### Target density for IrRuSi2 (P4/mmm) and the strain along [001] under uniaxial stress that yields it

Question: at which strain along [001] under uniaxial stress does the density of IrRuSi2 (P4/mmm) reach 11.018 g/cm³, within 0.003 g/cm³? Calculations with PBE in Quantum ESPRESSO answer it. Runs are available only at -1.5, 0, +1.5 and +3 %.

First run: 0 %, giving 11.073 g/cm³. So far the value is too high. The search moves to +3 % because stretching a crystal usually lowers its density. Result: 11.011 g/cm³. The runs at 0 % and +3 % are on either side of the target. The next one is at +1.5 % and gives 11.018 g/cm³. This is within the tolerance. The search ends.